Among 15 crystals of space group Cm that contain selenium, a crystal with a formation energy of −0.4169 eV/atom within 0.0200 eV/atom is sought. The formation energy is calculated for one candidate at a time, with PET-OMat-S+D3(BJ) in UPET 0.3.1.

For every candidate, the mean atomic mass is available in advance, as listed here.

```json
[
  {"candidate": "Cd4HgTeSe4", "mean atomic mass (u)": 109.4},
  {"candidate": "BiSb3Te5Se", "mean atomic mass (u)": 129.1},
  {"candidate": "Ga4TeSe3", "mean atomic mass (u)": 80.4},
  {"candidate": "WSeS", "mean atomic mass (u)": 98.3},
  {"candidate": "Al2In4Se3S3", "mean atomic mass (u)": 70.5},
  {"candidate": "Bi2Sb4Te8Se", "mean atomic mass (u)": 133.7},
  {"candidate": "Sn4Se7S", "mean atomic mass (u)": 88.3},
  {"candidate": "Cd5PbTeSe2S3", "mean atomic mass (u)": 95.9},
  {"candidate": "ZnInCuSe3", "mean atomic mass (u)": 80.1},
  {"candidate": "Bi4TeSeS4", "mean atomic mass (u)": 117.1},
  {"candidate": "In2SeS", "mean atomic mass (u)": 85.2},
  {"candidate": "In4Se3S", "mean atomic mass (u)": 91.0},
  {"candidate": "Bi5SbTe8Se", "mean atomic mass (u)": 151.1},
  {"candidate": "Sb6Te8Se", "mean atomic mass (u)": 122.0},
  {"candidate": "Sc2BiSbTe2Se4", "mean atomic mass (u)": 99.2}
]
```

Earlier results for crystals of space group Cm that contain selenium show that those with a higher mean atomic mass mostly have a higher formation energy. For crystals of space group Cm that contain selenium, this is used to guide the choice. Calculation of the first candidate, Bi2Sb4Te8Se, yields −0.1731 eV/atom. A lower mean atomic mass is sought because the last value is too high. The candidate Bi4TeSeS4 (117.1 u) is taken and gives −0.3698 eV/atom. The last two results, joined by a straight line, point to a mean atomic mass of about 113.1 u. The candidate Cd4HgTeSe4, with 109.4 u, lies closest and gives −0.4249 eV/atom. This crystal is therefore the one sought, and the search ends after three runs.